### Biaxial strain in the (0001) plane as a handle on the volume per atom of WMoN2 (P-3m1)

Here's a search for the biaxial strain in the (0001) plane at which WMoN2 (P-3m1) has a volume per atom of 10.387 Å³ (tolerance 0.020 Å³). All runs are PBE, done in VASP. Keep in mind that runs are only possible at 0, +0.8, +1.6 and +2.4 %, so the answer has to be one of those settings.

The first setting tried is 0 %, which gives 10.167 Å³. The value so far is too low. Since stretching a crystal usually gives it more volume, the next setting to try is +0.8 %, which gave 10.277 Å³.

Going by a straight line through the previous two points, the target should be near +1.60 %. At +1.6 %, the nearest setting on offer, the result is 10.392 Å³. That meets the target: +1.6 % gives 10.392 Å³, against 10.387 Å³, after three runs.